# Setting the density of W3MoO12 (I4mm) by pressure

At which pressure does the density of W3MoO12 (I4mm) reach 6.26 g/cm³, within 0.02 g/cm³? Calculations with PBEsol in VASP are used to find out. The available settings are limited to 0, 3, 6 and 12 GPa.

The search opens with a run at 12 GPa. The result is 6.63 g/cm³. So far the result is too high, and pressure raises the density. That points to 6 GPa, and the run there gives 6.46 g/cm³. By a linear estimate from the last two points, the target sits at about −1.1 GPa. The run at 0 GPa, the closest available, gives 6.25 g/cm³. That is within tolerance of the target, so the search stops here after three runs.